13 crystals that contain tantalum are candidates. Target density of states near the Fermi level: 0.33 states/eV per atom, within 0.02 states/eV per atom. Each is calculated in turn with PBEsol in CP2K 2026.2. Mean atomic mass is known for all candidates and listed here:

```
candidate,structure,mean atomic mass (u)
TaNbCN,R3m,74.97
TaP,NiAs type,105.96
TaN,rock salt,97.48
Ba2TaSnO6,P4/mmm,67.03
Ta3Nb,P4/mmm,158.94
TaSi2C3,P3m1,45.53
Ta2NbMoP4,Pmm2,84.33
Ta3As5,Pmmm,114.68
TaGe,I-4m2,126.79
Ta2V2CrN5,P3m1,58.58
TaNbN2,Imm2,75.47
TaGe,rock salt,126.79
TaSi,Cmmm,104.52
```

For crystals that contain tantalum, earlier results link a higher mean atomic mass mostly to a higher density of states near the Fermi level, which guides the next choice. Start with TaN. Its density of states near the Fermi level is 0.39 states/eV per atom. The result is too high, so Ta2NbMoP4 follows, its mean atomic mass lower at 84.33 u. Result 0.32 states/eV per atom. It is within tolerance, so this is the crystal sought.